Selecting a crystal with a target band gap from crystals of four elements

Among 11 crystals of four elements, the aim was to find one with a band gap of 1.288 eV within 0.100 eV. The band gap was calculated for one candidate at a time with r2SCAN in GPAW 26.7.0. The geometries used here were taken from earlier relaxations with PBEsol.

Known values of the mean atomic mass for all candidates were as follows.

```json
[
  {"candidate": "AlGaSbAs", "structure": "I2_12_12_1", "mean atomic mass (u)": 73.3},
  {"candidate": "CaYGeH", "structure": "P-6m2", "mean atomic mass (u)": 50.7},
  {"candidate": "Al3Ga2In3N8", "structure": "Cm", "mean atomic mass (u)": 42.3},
  {"candidate": "GaInSbAs", "structure": "Pmn2_1", "mean atomic mass (u)": 95.3},
  {"candidate": "AlGa4InN6", "structure": "Cm", "mean atomic mass (u)": 42.1},
  {"candidate": "Sn4TeSeS2", "structure": "Pm", "mean atomic mass (u)": 93.2},
  {"candidate": "Ga7SbAs2P4", "structure": "Cm", "mean atomic mass (u)": 63.1},
  {"candidate": "HfTiCuBi3", "structure": "Pmm2", "mean atomic mass (u)": 152.8},
  {"candidate": "Li2HfMoO6", "structure": "R3", "mean atomic mass (u)": 38.4},
  {"candidate": "CsLiTa2O6", "structure": "Fm-3m", "mean atomic mass (u)": 59.8},
  {"candidate": "YTaSi2O8", "structure": "I-4", "mean atomic mass (u)": 37.8}
]
```

Earlier results for crystals of four elements showed that those with a higher mean atomic mass mostly had a smaller band gap. This guided the choice of candidates.

Starting with HfTiCuBi3, we obtained 0.000 eV.

The value was below the target. A crystal with a lower mean atomic mass, GaInSbAs at 95.3 u, was calculated next and yielded 0.000 eV.

The result was too low, so a crystal with a lower mean atomic mass was chosen next: CsLiTa2O6, with a mean atomic mass of 59.8 u. It gave 2.560 eV.

A linear estimate from the two most recent results put the target near a mean atomic mass of 77.4 u. The closest remaining candidate was AlGaSbAs, with 73.3 u, which yielded 1.065 eV.

According to a linear estimate, the target corresponded to a mean atomic mass of about 71.3 u. The next candidate was Ga7SbAs2P4 (63.1 u), which gave 1.158 eV.

No further candidate was calculated. Taken together, the results and the search rule indicated mean atomic mass between 59.8 u and 63.1 u for the wanted crystal, yet no untried candidate had a value there. Of all the results, that of Ga7SbAs2P4 came closest, with 1.158 eV.